**Mean nearest-neighbour distance target across crystals that contain hafnium**

Search across 15 crystals that contain hafnium. Target mean nearest-neighbour distance: 1.9895 Å ± 0.0200 Å. Each candidate is run with SevenNet-l3i5 in SevenNet.

Known mean atomic mass for each candidate:

| candidate | structure | mean atomic mass (u) |
|---|---|---|
| Hf4N3 | I4/mmm | 108.00 |
| Hf2TaVO8 | P2/m | 59.74 |
| HfNiGe | half-Heusler | 103.27 |
| HfNb2V2N5 | I4mm | 53.62 |
| ZrHf2CN2 | P-3m1 | 81.37 |
| Ba2HfTiO6 | P4/mmm | 59.70 |
| HfVO4 | P-4m2 | 48.90 |
| Hf2SiSnO8 | Immm | 52.65 |
| HfGe2SnO6 | P4/mmm | 53.85 |
| HfTi2GeO8 | Pmmm | 39.57 |
| HfTiN2 | Pmmn | 63.59 |
| Zr3Hf2NbC3N3 | P31m | 66.80 |
| SrHfTiSnO6 | Pmm2 | 52.87 |
| ZrHf2TiO8 | C2/m | 52.01 |
| KLaHf2Se6 | P4/mmm | 100.88 |

Among crystals that contain hafnium, earlier results link a higher mean atomic mass to a larger mean nearest-neighbour distance in most cases. The search uses this to pick the next candidate.

Starting point SrHfTiSnO6, result 2.0467 Å.

Result too high. Next candidate HfVO4, mean atomic mass 48.90 u, lower than before. Result 1.9880 Å.

This crystal is the one the search was looking for.